Here we want to know what biaxial strain in the (010) plane brings the strain normal to the plane of Ga6SbAs3PN (Cm) to 0.80 %, within a tolerance of 0.08 %. Each step is a calculation with MACE-MPA-0 using MACE 0.3.16. You cannot pick any value you like here. Runs are possible at -1, -0.5, +0.5 and +1 %, and at no other settings.

To begin, a run at -0.5 % yields 0.40 %.

So far the value is too low. Since a crystal that is stretched in a plane usually gets thinner across it, the next setting should lie on the side this points to, so we try -1 %. It gives 0.81 %.

This meets the target of 0.80 %: at -1 %, the result is 0.81 %, found after two runs in total.

If we interpolate between the runs, the setting for exactly 0.80 % comes out at about -0.988 %.